This search looks among 12 crystals of the CsCl type for a lattice parameter a of 3.09 Å within 0.02 Å. Each candidate is calculated in turn with PBE+rVV10L in VASP.

The mean atomic mass is already known for each candidate and is listed below.

| candidate | mean atomic mass (u) |
|---|---|
| NiGe | 66 |
| NbRu | 97 |
| TaRu | 141 |
| NbAg | 100 |
| RuSi | 65 |
| WMo | 140 |
| LaZn | 102 |
| ScAg | 76 |
| FeCo | 57 |
| ScRu | 73 |
| ZnNi | 62 |
| ScPt | 120 |

In earlier results for crystals of the CsCl type, mean atomic mass and lattice parameter a mostly rise together: a higher mean atomic mass goes with a larger lattice parameter a. This guides the choice. The first candidate is RuSi, with a lattice parameter a of 2.93 Å. Since the result is too low, ScAg is chosen next for its higher mean atomic mass of 76 u, and it gives 3.42 Å. Next, NiGe is chosen, since its mean atomic mass of 66 u lies nearest to the 69 u given by a straight line through the last two results. It gives 2.96 Å. From the last two results, a straight line points to a mean atomic mass of about 69 u. Closest to that is ScRu, with 73 u, which gives 3.20 Å. With four runs completed, the search comes to an end without finding the wanted crystal. Both the results and the rule behind the search point to a mean atomic mass between 66 u and 73 u. Among the candidates not yet computed, none has a value in that interval. The best result remains ScRu's, with 3.20 Å.